To find which of 13 crystals that contain selenium reaches a mean nearest-neighbour distance of 2.618 Å (within 0.020 Å), I calculated candidates one after the other using r2SCAN+D3(BJ) in VASP 6.6.1. The table gives the mean atomic mass, known beforehand, for each candidate.

| candidate | structure | mean atomic mass (u) |
|---|---|---|
| W2SeS3 | P2_1/m | 90 |
| GaInSe2 | P4/mmm | 86 |
| Ga4TeSe2S | P3m1 | 75 |
| CdSe | rock salt | 96 |
| HfVSe4 | P-3m1 | 91 |
| Al4TeSe2S | P3m1 | 53 |
| ZnCd5Se3S3 | P3m1 | 80 |
| WSeS | P-3m1 | 98 |
| Ga7InSe8 | P3m1 | 77 |
| BeSe | NiAs type | 44 |
| TaMoSe2S2 | P3m1 | 83 |
| HgPbSe2 | R3m | 141 |
| Hf2TeSeS2 | Cm | 105 |

The guide here was a trend from earlier results for crystals that contain selenium, in which a higher mean atomic mass mostly comes with a larger mean nearest-neighbour distance.

Ga4TeSe2S came first and gave 2.452 Å. Since the result was too low, I moved to a crystal with a higher mean atomic mass, Hf2TeSeS2 (105 u), and got 2.609 Å. That puts it within the tolerance, so I stopped the search with this crystal.